At what shear strain between [1-100] and [11-20] does In2O3 (R-3c) reach a minimum direct gap of 2.262 eV, within 0.010 eV? I worked it out with HLE16 calculations in VASP. All geometries had been relaxed with HSE06 before I ran these calculations. Runs are only possible at 0, +2.25, +4.5 and +6.75 %, so I'll stick to those.

My first run was at 0 %, which gives 2.366 eV. With the first run placed at one end of the range of settings and its result too high, all remaining candidates lie on a single side. Among them, +2.25 % comes next, and it gives 2.326 eV. From a linear estimate on the last two runs, the target should be at about +5.8 %. I went with +6.75 %, the nearest option, and it gives 2.234 eV. Linearly, the last two runs point to about +5.4 %. I used +4.5 %, the nearest available setting, which comes out at 2.282 eV. Neither +4.5 % nor +6.75 % is within the tolerance, although 2.262 eV lies between their results and there is no setting in between. +4.5 % is the closest, giving 2.282 eV. Linear interpolation gives about +5.4 % for the target.